The question is simple to state: what pressure gives GaInO3 (R-3) a minimum direct gap of 4.3 eV, to within 0.1 eV? Calculations with GLLB-SC in GPAW provide the answer. For the structures themselves I relied on a prior relaxation with PBEsol. I can only run the calculation at the following settings: 0, 4, 8 and 16 GPa.

At 0 GPa the calculation gives 3.8 eV. My first run used a setting at the end of the range, and its value came out too low. Only settings on one side remain, so I try 8 GPa next, which gives 4.2 eV. That meets the tolerance, and the search is complete.